**Finding the biaxial strain in the (001) plane that gives Ag6AuPd (P4/mmm) a chosen volume per atom**

The aim is to find the biaxial strain in the (001) plane at which Ag6AuPd (P4/mmm) has a volume per atom of 16.51 Å³, to within 0.01 Å³. Each trial setting is calculated with EAM using LAMMPS. Runs are available at -2.4, -1.6, -0.8 and 0 % and at no other settings.

We begin at −1.6 % and obtain 16.43 Å³.

The value obtained so far is too low. Since stretching a crystal usually gives it more volume, the next run uses −0.8 %, which gives 16.51 Å³. The result is close enough to the target of 16.51 Å³, and no further runs are needed.